The minimum direct gap of MgZn2CdS4 (P3m1) should come to 3.213 eV, within 0.003 eV. The question is which biaxial strain in the (0001) plane achieves this. Runs with mBJ in VASP 6.6.1 are used to find out. All structures had first been relaxed with r2SCAN. The search is limited to -2, -1, 0, +1 and +2 %. Runs cannot be made at any other setting.

First run: at 0 %, the value is 3.191 eV. The value is below the target. One run does not show which way to go. So a second run is made at -1 %, giving 3.158 eV.

A straight line through the last two runs reaches the target at about +0.7 %. The nearest available setting is +1 %. It gives 3.205 eV. The last step went the right way. It did not go far enough. The next run is at +2 %. It gives 3.212 eV. The target is met. The search ends here, after four runs.